## Searching crystals that contain aluminium for a crystal with the Young's modulus I need

Out of 14 crystals that contain aluminium, which one has a Young's modulus of 350.18 GPa within 10.00 GPa? Candidates are calculated one at a time with PET-OMAD-S in UPET to answer this.

The candidates and their formation energies, as obtained in earlier calculations, are as follows:

| candidate | formation energy (eV/atom) |
|---|---|
| AlGa3P2N2 (P3m1) | −0.33 |
| GaAlAs2 (P-4m2) | −0.37 |
| AlPd (CsCl type) | −0.89 |
| AlGa2InS6 (R3) | −0.69 |
| Sc6AlGaN8 (C2) | −1.71 |
| Al5Ga2 (C2/m) | 0.01 |
| Al5In3Sb2As2P4 (Cm) | −0.27 |
| AlAgSe2 (I-42d) | −0.57 |
| KNaAl2Ge2 (P4mm) | −0.20 |
| TiAlMoC (P-6m2) | −0.55 |
| Sc4AlN5 (I4/m) | −1.88 |
| AlGa3InAs3P2 (Cm) | −0.33 |
| Al2CdTe4 (I-4) | −0.40 |
| Al3Ga2InSb6 (P1) | −0.10 |

The choice of candidates is guided by earlier results for crystals that contain aluminium, in which a higher formation energy has mostly gone together with a lower Young's modulus. Starting with AlAgSe2, the calculation gives 38.54 GPa. As the result lies below the target, the search continues with Sc4AlN5, where the formation energy is lower at −1.88 eV/atom, and obtains 378.67 GPa. A straight line through the last two results puts the target at a formation energy of about −1.77 eV/atom. Of the remaining candidates, Sc6AlGaN8 comes closest at −1.71 eV/atom, and it gives 345.18 GPa. This crystal fits the requirement, so no further candidates need to be checked.